At which biaxial strain in the (0001) plane does the density of FeNiO2 (P3m1) reach 6.470 g/cm³, within 0.008 g/cm³? We answer this with PBE calculations in VASP 6.6.1. Only a fixed set of settings can be used. These are -3.6, -2.4, -1.2 and 0 %.

At 0 %, the first run gives 6.311 g/cm³. So far the result is too low. Because stretching a crystal usually lowers its density, the next setting is -2.4 %. It gives 6.405 g/cm³.

We draw a straight line through the last two results. It meets the target near -4.1 %. We run at -3.6 %, the closest setting, and get 6.469 g/cm³. The value matches 6.470 g/cm³ within the tolerance, and no further run is needed.

The next table gives every run from this text, from first to last.

```
strain (%)  density (g/cm³)
0                     6.311
-2.4                  6.405
-3.6                  6.469
```